The question is which of 10 films with (10-10) faces has a surface energy of 1.68 J/m², within 0.08 J/m². It is answered by calculating the surface energy of the candidates one by one, with SevenNet-0 in SevenNet. The mean nearest-neighbour distance of each candidate is known from earlier calculations and is listed in the following table.

```
candidate        crystal structure    film  mean nearest-neighbour distance (Å)
ZrAlNi(10-10)                P-62m  11.9 Å                                 2.56
Li2Mg3Au(10-10)              P-3m1  16.1 Å                                 2.81
Fe2Si(10-10)                 P-3m1   6.8 Å                                 2.33
Zr2NbN3(10-10)               P-3m1  11.0 Å                                 2.18
NbSiC2(10-10)               P6_3mc   5.5 Å                                 1.89
Ta6Nb(10-10)                   R-3  10.6 Å                                 2.76
ScHf2C3(10-10)               P-3m1  11.3 Å                                 2.24
PtBi(10-10)              NiAs type   3.8 Å                                 2.82
TiMoN2(10-10)                P-3m1   7.4 Å                                 2.07
MgTe(10-10)               wurtzite  11.9 Å                                 2.76
```

The choice of candidates can be guided by earlier results for films with (10-10) faces. In those, the surface energy was mostly lower when the mean nearest-neighbour distance was larger. First, Zr2NbN3(10-10) is calculated, and a value of 1.85 J/m² is found. The value is too high. The next candidate is therefore ScHf2C3(10-10), whose mean nearest-neighbour distance of 2.24 Å is larger, and 3.37 J/m² is found for it. The rule of thumb does not hold for ScHf2C3(10-10): its result has moved away from the target. Other factors besides mean nearest-neighbour distance must play a part, and the search is continued. A larger mean nearest-neighbour distance should bring the value down, so PtBi(10-10) is chosen, with 2.82 Å. Its result is 0.52 J/m². By a linear estimate through the last two points, a mean nearest-neighbour distance of about 2.58 Å would be needed. Of the candidates not yet calculated, ZrAlNi(10-10) comes nearest, at 2.56 Å, and its result is 1.71 J/m². This crystal is therefore the one that was looked for, and the search is complete.